The aim is to find which of 10 crystals that contain silver has a volume per atom of 19.493 Å³, within 0.700 Å³. The volume per atom is calculated for one candidate at a time with HSE06 in VASP. For all candidates the mean atomic mass is known in advance. The values are:

```
candidate    structure  mean atomic mass (u)
Ag2Se            Pn-3m                  98.2
GaAgHg2SeS3         Cm                  94.2
AlAgS2            R-3m                  49.7
Sc2AgAsSe2       I-4m2                  71.8
ScAgO2        P6_3/mmc                  46.2
ScAgO2            R-3m                  46.2
Cu2AgPSe4        I-42m                  72.7
Cd2Cu3AgI8          C2                 109.9
ScGaAg2S4        I-42m                  57.3
Cs2AgBiCl6       Fm-3m                  79.5
```

Among crystals that contain silver, a higher mean atomic mass has mostly gone together with a larger volume per atom in earlier results, and the choice was made accordingly.

The first candidate is ScAgO2 (R-3m), with a volume per atom of 13.930 Å³. Too low a value calls for a higher mean atomic mass. The next candidate, ScGaAg2S4 with 57.3 u, gives 23.036 Å³. A straight line through the last two results puts the target at a mean atomic mass of about 53.0 u. Of the candidates left, AlAgS2 comes nearest, with 49.7 u, and it gives 19.716 Å³. This is the crystal being searched for, and the search ends after three runs.